# Finding the biaxial strain in the (0001) plane that gives Ga2AsP (P3m1) a chosen volume per atom

The goal here is to find the biaxial strain in the (0001) plane at which Ga2AsP (P3m1) has a volume per atom of 21.58 Å³, within 0.04 Å³. We answer this with PBEsol, using VASP 6.6.1. Calculations are available at 0, +0.8, +1.6 and +2.4 % and at no other settings.

At 0 %, the first run gives a value of 21.32 Å³.

To correct a value that is too low, we use the fact that stretching a crystal usually gives it more volume. This leads to +0.8 %, and the run gives 21.60 Å³.

This meets the tolerance, and the search finishes.